A sequence of runs with LDA in GPAW is carried out to identify the strain along [0001] under uniaxial stress at which the maximum atomic spin moment of BiFeO3 (R3c) equals 3.37 μB within 0.01 μB. The geometries used here had been obtained beforehand by relaxation with r2SCAN. The settings considered here are restricted to 0, +1, +2 and +3 %.

The search is begun at 0 %, where 3.33 μB is found. The first calculation used the setting at one end of the range and gave a value below the target. The search was accordingly restricted to the remaining side, where +1 % yielded 3.37 μB. The target is thus reached within the tolerance, and the search was completed after two runs.